# Setting the biaxial strain in the (010) plane to reach a target minimum direct gap in Al2InN3 (Cm)

At which biaxial strain in the (010) plane does the minimum direct gap of Al2InN3 (Cm) come to 3.131 eV, within 0.030 eV? We answered this with PBE0@PBE calculations in GPAW 26.7.0. We took the structures from earlier relaxations with PBE. Only -2.4, -1.2, 0, +1.2 and +2.4 % are available as settings for the runs.

Starting at 0 %, we obtain 3.558 eV. The value exceeds the target. A second run at +2.4 % gives 3.130 eV. This meets the target within the tolerance. The search required two runs.